Calculations with MACE at the MACE-MPA-0 level are employed to determine the pressure at which the lattice parameter b of GaIn3Cu4O8 (P2/m) equals 3.2108 Å within 0.0060 Å. Calculations are available only at 0, 3, 6 and 12 GPa, so the answer has to be drawn from these settings.

Starting at 0 GPa, one obtains 3.2820 Å. The result so far was too high, and since pressure usually shortens the lattice parameters, the next run used 6 GPa, which gave 3.2129 Å. The result is therefore close enough to the target, and the search concluded after two runs.